Calculations with PET-OMAD-S, performed in UPET, are used to determine the share of Ba replaced by Sr at which BaTe (rock salt) attains a Debye temperature of 188.82 K, to within 2.00 K. The set of settings at which calculations were possible is limited to 0, 25, 50, 75 and 100 %.

At 50 %, the initial run yields 182.72 K.

The result falls short of the target, but one run alone does not show which way to move. A second run at 25 % gives 174.53 K.

A linear estimate from the last two runs places the target near 69 %. The closest setting that can be used is 75 %, and there the value is 193.73 K.

No available setting meets the target. The target of 188.82 K lies between the results for the neighbouring settings 50 % and 75 %, yet neither result falls within the tolerance. The closer of the two is 75 %, with 193.73 K. Linear interpolation between them reaches the target at approximately 64 %.